# Search over share of N replaced by C for a prescribed volume per atom of HfN (rock salt)

Using VASP 6.6.1 with optB86b-vdW, we determined which share of N replaced by C brings the volume per atom of HfN (rock salt) to 12.4 Å³, allowing a deviation of 0.1 Å³. Runs are available at 0, 25, 50, 75 and 100 % and at no other settings.

The initial setting of 75 % results in 12.2 Å³. The value is too low. A further run at 25 % was needed to determine the direction of the trend, and gives 11.7 Å³.

The last two values, joined by a straight line, point to about 95 %. Since 100 % is the closest available setting, it was used next and gives 12.4 Å³. With the target of 12.4 Å³ now matched within the tolerance, the search ends after three runs.